**Which biaxial strain in the (110) plane yields the wanted volume per atom for LaIrP (I4_1md)**

At what biaxial strain in the (110) plane does LaIrP (I4_1md) have a volume per atom of 20.366 Å³, within 0.020 Å³? r2SCAN runs in the unnamed plane-wave code are used to find out. The available settings are -2.25, -1.5, -0.75 and 0 %, and nothing in between can be run.

Starting at 0 % yields 20.651 Å³. The value so far is too high. Since stretching a crystal usually gives it more volume, the next setting is −1.5 %. It gives 20.369 Å³. Close enough to 20.366 Å³. The search stops after two runs.